**Searching crystals of space group I-4m2 for a target elastic constant C33**

This exercise looks for an elastic constant C33 of 333.9 GPa, within 10.0 GPa, among 12 crystals of space group I-4m2. Candidates are run one after the other with PET-OMat-S in UPET.

The following table gives the volume per atom of the candidates, taken from earlier calculations.

```
candidate   volume per atom (Å³)
CdNi4HgO8                 11.669
ZrCoRuSi2                 14.718
Ge3SnPb2                  32.292
Mg2HgTe2Se                32.533
MgCd2Te3                  35.717
TiSi4C5                   11.049
Al3Ga2As4N                20.192
CeFeCoP2                  14.931
Ti2Ru2CN                  11.869
HfCoWSi2                  15.111
Al3Sb2As                  27.880
Sc2AgAsSe2                28.293
```

Earlier results for crystals of space group I-4m2 show that those with a larger volume per atom mostly have a lower elastic constant C33. This guides the choice of the next candidate. The first candidate is Sc2AgAsSe2. Its elastic constant C33 comes out as 49.8 GPa. The value is too low. TiSi4C5, with a smaller volume per atom of 11.049 Å³, comes next and gives 340.1 GPa. This is the crystal the search was looking for.